**Adjusting the pressure until YTaO4 (P-4m2) has the required change in volume per atom**

I looked for the pressure at which the change in volume per atom of YTaO4 (P-4m2) hits -0.82 % (tolerance 0.10 %), using PBEsol in GPAW 26.7.0. Runs are only available at 1.5, 3, 4.5 and 6 GPa.

A first run at 4.5 GPa gives -2.24 %.

That falls short, and the direction isn't clear from one run. At 3 GPa I get -1.53 %.

A linear estimate from the last two runs points to about 1.5 GPa, so I ran the nearest setting, 1.5 GPa: -0.78 %.

That meets the target of -0.82 % within the tolerance, so no further runs are needed.

Full list of runs, in the order in which they were done:

```
pressure (GPa)  change in volume (%)
4.5                            -2.24
3                              -1.53
1.5                            -0.78
```